We look for a mean nearest-neighbour distance of 2.64 Å, within 0.03 Å, among 15 crystals of space group P3m1. Each candidate is calculated separately. The method is PET-OMat-S, the program UPET.

The known values of the mean atomic mass are these:

| candidate | mean atomic mass (u) |
|---|---|
| B6Sb5P | 59 |
| In3NiAg | 102 |
| WSiC2 | 59 |
| CaGaGeH | 46 |
| Mg4Hg2SeS5 | 61 |
| HgPbTeS | 142 |
| Ni5Pd3Si2Ge2 | 68 |
| Si2Ge3Pb | 80 |
| Al4In2As3P3 | 55 |
| CrRuN2 | 45 |
| GeSn | 96 |
| TaNbVC3 | 60 |
| Ti2NbCN2 | 38 |
| NbAlC2 | 36 |
| La5AlO9 | 58 |

Earlier results hold a useful hint for crystals of space group P3m1. Those with a higher mean atomic mass tend to have a larger mean nearest-neighbour distance. So the mean atomic mass guides the search.

The first candidate is HgPbTeS. Its mean nearest-neighbour distance comes out as 2.81 Å. The result is too high. A crystal with a lower mean atomic mass should help. We choose GeSn, at 96 u, and get 2.65 Å. This crystal meets the target of 2.64 Å. The search ends after two runs.